**Locating a crystal with a specified effective hole mass among crystals of four elements**

Calculations with PBEsol in VASP were made, one candidate at a time, to find which of 12 crystals of four elements reached an effective hole mass of 3.0 mₑ, within 0.1 mₑ.

Before the search, the minimum direct gap of every candidate was available from earlier work, and these values were tabulated as follows.

| candidate | structure | minimum direct gap (eV) |
|---|---|---|
| MgZn3Hg2Te6 | Cm | 0.4 |
| Li3TaTe2Se2 | Cmm2 | 2.3 |
| Ga2InAsP2 | Cm | 0.8 |
| Na2Mg2SbP | P4mm | 0.8 |
| Cs4TaGaCl12 | R-3m | 1.2 |
| LaSc4InN6 | C2/m | 1.4 |
| SrLi2SnS4 | I-42m | 2.4 |
| ScAlInN3 | C2/m | 2.0 |
| BaSnNCl | R3m | 1.6 |
| Sc2GaInO6 | P-3m1 | 2.1 |
| HfSi2GeO8 | C2/m | 3.2 |
| MgZnSiO4 | I2_12_12_1 | 3.5 |

In selecting candidates, I relied on the trend found earlier for crystals of four elements: those with a larger minimum direct gap mostly showed a larger effective hole mass. For the first candidate, LaSc4InN6, the calculation gave an effective hole mass of 0.5 mₑ. To bring the value up, the search moved to a larger minimum direct gap: MgZnSiO4, with 3.5 eV, gave 3.0 mₑ. This crystal therefore matched the target of 3.0 mₑ, and the search was complete after two runs.